Goal: find the strain along [100] under uniaxial stress at which the uniaxial stress of W3MoC4 (Imm2) reaches 4.887 GPa, within 0.900 GPa. We run PBEsol calculations in GPAW. We can run the calculations only at -1.5, -0.75, +0.75 and +1.5 %.

At -0.75 % the calculation returns -4.565 GPa. We know that more stretching needs more tensile stress. With the value too low, the next setting is +1.5 %, and it returns 8.860 GPa. The linear estimate from the last two runs points to +0.83 %. We run at +0.75 %, the closest setting we have, and get 4.503 GPa. That lies close enough to 4.887 GPa, and the search ends after three runs.